The question was at which share of Ga replaced by In Ga6As5P (Cm) would have a mean nearest-neighbour distance of 2.4800 Å, to within 0.0100 Å. Calculations with PBEsol in VASP were used to answer it. Because runs were possible at 0, 16.7, 50, 83.3 and 100 % only, the search was restricted to this set of settings.

A first run was made at 16.7 %. It gave 2.4317 Å. The value was below the target. Since one run could not show the direction, a second run was made at 0 %, which gave 2.4102 Å.

From a straight line through the two most recent runs, the target lay at about 54 %. The next run was made at 50 %, the nearest available setting, and gave 2.4740 Å. This was within the tolerance of the target, so the search ended.

For reference, the runs from this section were collected in the following table in the order they were made.

```
share replaced (%)  mean nearest-neighbour distance (Å)
16.7                                             2.4317
0                                                2.4102
50                                               2.4740
```